Mean nearest-neighbour distance of W3MoO12 (Pmm2) as a function of strain along [010] under uniaxial stress

At which strain along [010] under uniaxial stress does W3MoO12 (Pmm2) reach a mean nearest-neighbour distance of 1.8602 Å, to within 0.0009 Å? This is settled by SevenNet-0 calculations run in SevenNet 0.13.0. Available settings for the runs: -3, -1.5, 0, +1.5 and +3 %, and no others.

The search starts at 0 %, which gives 1.8680 Å. Result too high at this point. It is known that stretching a crystal usually moves its atoms apart. Following that, -3 % was tried and gave 1.8597 Å.

This meets the tolerance. Search finished. For the record, interpolating between the runs puts exactly 1.8602 Å near -2.82 %.